Finding a target mean nearest-neighbour distance among crystals of space group Pm-3n

Using SevenNet-l3i5 in SevenNet 0.13.0, we calculate the mean nearest-neighbour distance of candidates from a set of 11 crystals of space group Pm-3n, one at a time, until one lies within 0.010 Å of 2.553 Å.

For every candidate, the mean atomic mass is known beforehand and listed here.

| candidate | mean atomic mass (u) |
|---|---|
| V3Ga | 55.6 |
| V3Si | 45.2 |
| Mo3Si | 79.0 |
| Nb3Rh | 95.4 |
| Cr3Ge | 57.2 |
| V3As | 56.9 |
| Cr3Rh | 64.7 |
| MgO | 20.2 |
| VSi3 | 33.8 |
| Ga3Au | 101.5 |
| Nb3Au | 118.9 |

We can use a trend from earlier results here. For crystals of space group Pm-3n, those with a higher mean atomic mass mostly also have a larger mean nearest-neighbour distance.

The search begins with V3As. Its mean nearest-neighbour distance is 2.437 Å. To bring the result up, we choose Mo3Si, whose mean atomic mass of 79.0 u is higher. Its result is 2.533 Å. A straight line through the last two results puts the target at a mean atomic mass of about 83.6 u. Among the remaining candidates, Nb3Rh comes nearest (95.4 u), and it gives 2.671 Å. After three runs, the search ends without a match. Going by the results so far and the rule we used to choose candidates, the crystal we want should have a mean atomic mass between 79.0 u and 95.4 u, but none of the untried candidates falls in that range. The closest result was the one for Mo3Si, at 2.533 Å.